So here's the problem: for AlGaIn2S6 (P-6m2), what pressure gives a band gap of 0.22 eV, to within 0.01 eV? We'll work it out with PBE calculations in VASP 6.6.1. We can only run the calculation at a fixed set of settings, namely 0, 0.5, 1 and 2 GPa.

Our first setting is 2 GPa, and it gives 0.33 eV.

So the opening run was at the edge of the range, and it gave too high a value. There is no room to go further out, which means every remaining candidate is on one side. We take 0.5 GPa next and get 0.22 eV. Since this is within the tolerance of the target value, there is no need for another run.